We seek the pressure for which the lattice parameter a of TiPtTe4 (P2/m) equals 5.940 Å within 0.004 Å. The calculations are done with LDA using SIESTA 5.4.2. Only the settings 0, 0.5, 1 and 1.5 GPa were available for the runs.

Run one is at 0 GPa, with a result of 5.970 Å. The result so far is too high. It is known that pressure usually shortens the lattice parameters. The next run therefore uses 0.5 GPa. It gives 5.943 Å. This is close enough to the target value of 5.940 Å. The search therefore ends.